At which strain along a shortest lattice vector under uniaxial stress does the mean nearest-neighbour distance of GeS (single layer) reach 2.445 Å, within 0.001 Å? I answered this with SevenNet-0 calculations in SevenNet. I have -1.5, -0.75, 0, +0.75 and +1.5 % to choose from when setting up runs, and nothing in between.

At 0 % the result is 2.450 Å.

Too high so far. With only one point the direction is unclear, so the second run is at +1.5 %, giving 2.442 Å.

By a straight line through the two latest results the target lies at about +0.94 %. At +0.75 %, the closest available, I get 2.446 Å.

This lies within the tolerance, which ends the search after three runs.